The aim is to find the shear strain between [110] and [001] that brings the mean nearest-neighbour distance of Al2CoRu (P4/mmm) to 2.505 Å, with a tolerance of 0.004 Å. Runs were done with MACE-MPA-0 in MACE. Apart from 0, +2.25, +4.5 and +6.75 %, no settings are accessible to the runs.

At +6.75 %, a value of 2.444 Å is obtained. The first run was made at an extreme of the available settings, and its result was too low. Only settings on one side therefore remain, so +4.5 % was tried next. This gave 2.474 Å.

A linear estimate from the last two runs puts the target at about +2.2 %. The closest setting available, +2.25 %, was used and gives 2.503 Å. The result is close enough to the target of 2.505 Å, and three runs were needed in total.